The aim is to find, among 13 films with (010) faces, a crystal whose ionisation energy equals 7.32 eV to within 0.10 eV. Candidates are evaluated successively by PBEsol calculations with GPAW.

The following table gives the band gap of the candidates, taken from previous calculations.

```
candidate         crystal structure    film  band gap (eV)
PbTe(010)                 NiAs type  15.5 Å          0.206
GaIn3Sb2As2(010)                 Cm   8.8 Å          0.791
AlGa2In2As5(010)                 Cm   4.1 Å          1.563
MgZn2O3(010)                   Imm2  14.5 Å          1.579
Mg3ZnCd2Te6(010)                 Cm   6.8 Å          1.885
SrF2(010)                      Pnma   7.5 Å          6.179
KY2AgO4(010)                   C2/m   6.8 Å          2.643
SnPb2TeSe2(010)                Immm  13.1 Å          0.288
AlInO3(010)                      Cc  12.1 Å          2.148
CsBaI3(010)                    Pnma   5.2 Å          4.108
AlInP2(010)                  Pmc2_1   6.9 Å          1.539
In4AsP3(010)                     Cm   4.2 Å          1.874
Ge3SnTe4(010)                    Cm   6.3 Å          0.338
```

Among films with (010) faces, previous calculations indicate that a larger band gap generally accompanies a higher ionisation energy, and the selection is made accordingly.

The first candidate is AlGa2In2As5(010), with a calculated ionisation energy of 5.31 eV. The value lies below the target. The next candidate, CsBaI3(010), has a larger band gap of 4.108 eV and gives 6.39 eV. This result is too low, so a crystal with a larger band gap is chosen next: SrF2(010), with a band gap of 6.179 eV. It gives 7.29 eV. Its result meets the target of 7.32 eV, so this is the crystal that was looked for.